Calculations with r2SCAN (VASP 6.6.1) were used to establish which pressure brings the maximum zone-centre phonon frequency without LO shift of ZrHfO4 (P-4m2) to 675.16 cm⁻¹, with a tolerance of 2.00 cm⁻¹. Runs are restricted to 0, 2.5, 5 and 10 GPa.

A value of 667.09 cm⁻¹ is obtained in the first run, at 0 GPa.
Here the opening run sat at a limit of the range and came out too low. The search therefore turns to the remaining side, where 5 GPa gives 683.41 cm⁻¹.
The linear estimate based on the last two runs is about 2.5 GPa. Running at the nearest available setting, 2.5 GPa, yields 674.62 cm⁻¹.
Since this is within the tolerance, no further runs are needed, and the search is complete after three runs.